Picking a crystal with a given maximum zone-centre phonon frequency without LO shift from crystals that contain germanium

Which of these 8 crystals that contain germanium reaches a maximum zone-centre phonon frequency without LO shift of 263 cm⁻¹ (within 1 cm⁻¹)? We check one candidate after another with HSE12s calculations in the unnamed plane-wave code.

From previous calculations, we already know the mean nearest-neighbour distance of every candidate. They are listed below.

| candidate | structure | mean nearest-neighbour distance (Å) |
|---|---|---|
| HfTaGe | I4/mmm | 2.76 |
| VRuGe | P-6m2 | 2.51 |
| NbRuGe | P-6m2 | 2.58 |
| TaNbGe | I4/mmm | 2.66 |
| TaRuGe | P-6m2 | 2.58 |
| GeO2 | rutile | 1.86 |
| RuMoGe | P-6m2 | 2.54 |
| NiGe | Pnma | 2.32 |

Among crystals that contain germanium, a larger mean nearest-neighbour distance has mostly gone together with a lower maximum zone-centre phonon frequency without LO shift in earlier results, which helps guide the choice here. First up is VRuGe, with a maximum zone-centre phonon frequency without LO shift of 300 cm⁻¹. Too high, so the next candidate should have a larger mean nearest-neighbour distance. We take RuMoGe (2.54 Å) and get 298 cm⁻¹. The result is above the target, so we move to a larger mean nearest-neighbour distance and try NbRuGe, at 2.58 Å. It gives 276 cm⁻¹. That is too high, so we pick a crystal with a larger mean nearest-neighbour distance next: TaNbGe, whose mean nearest-neighbour distance is 2.66 Å. It gives 263 cm⁻¹. So this crystal matches within the tolerance, and the search stops here.